## Adjusting the biaxial strain in the (001) plane to set the minimum direct gap of Si2GeSnO8 (Pm)

Using PBEsol in the unnamed code, we look for the biaxial strain in the (001) plane that gives Si2GeSnO8 (Pm) a minimum direct gap of 2.52 eV, within 0.02 eV. Calculations are available only at the following settings: -1.5, -0.75, 0, +0.75 and +1.5 %.

At 0 %, the starting point, the result is 2.30 eV. Since the value is too low and a single run gives no direction, a further run follows at −0.75 %. It gives 2.40 eV.

By a linear estimate from the two latest runs the target lies at about −1.65 %, so the next run is made at −1.5 %, the nearest setting available. It gives 2.51 eV. The result meets the target of 2.52 eV within the tolerance, which ends the search after three runs.